Sifting through crystals of space group Fm-3m in pursuit of a given band gap

Among 8 crystals of space group Fm-3m, is there one whose band gap comes to 1.979 eV, within 0.080 eV? The band gap of each candidate is worked out in turn, using LDA in SIESTA.

Each candidate comes with a known mean atomic mass, listed here:

```
candidate  mean atomic mass (u)
Ba2ZrTiO6                 50.97
Li3Bi                     57.45
SrNb2PbO6                 57.66
Li3Sb                     35.65
VCr3                      51.73
LiInW2O6                  58.54
Li3As                     23.94
SrIrPb2O6                 79.02
```

Previous results for crystals of space group Fm-3m suggest a useful rule: where the mean atomic mass is higher, the band gap is mostly smaller. The search makes use of this.

Beginning with Ba2ZrTiO6, we obtain a band gap of 2.323 eV. The last result is too high. Going to a higher mean atomic mass means SrNb2PbO6, with 57.66 u, and its result is 0.000 eV. A linear estimate from the two latest results places the target at about 51.96 u in mean atomic mass. VCr3, at 51.73 u, is the closest remaining candidate, giving 0.000 eV. The search ends here without a match. Judging by the results so far and the rule that steered the search, the crystal we are after should have a mean atomic mass between 50.97 u and 51.73 u, yet none of the candidates still untried falls in that window. The nearest result came from Ba2ZrTiO6, at 2.323 eV.